Sought: the shear strain between [001] and [110] at which the mean nearest-neighbour distance of SiC (zinc blende) reaches 1.863 Å, within 0.001 Å. This is answered by calculations with PBE+D4 in CP2K. Calculations are possible at 0, +1.2, +2.4 and +3.6 % and at no other setting.

The search begins at 0 %, which gives 1.882 Å. An extreme setting was used first and produced a result above the target. Only one side of the range is left to search. +1.2 % gave 1.876 Å. A linear estimate from the last two runs puts the target near +3.8 %. The closest setting available is +3.6 %, which gives 1.863 Å. With this, the target of 1.863 Å is matched within the tolerance. The search ends here.